# Adjustment of pressure to set the lattice parameter a of Li4AgBr5 (I4/mmm)

Target: a lattice parameter a of 3.900 Å for Li4AgBr5 (I4/mmm), to within 0.004 Å. Variable: pressure. Calculations: PBE, ABINIT 10.8.3. Calculations are available only at 0, 0.5, 1 and 2 GPa.

Starting at 1 GPa, the value obtained is 3.934 Å. It is known that pressure usually shortens the lattice parameters. As the value so far is too high, the search continued with 2 GPa. The result was 3.899 Å. This meets the target within the tolerance. No further runs were made.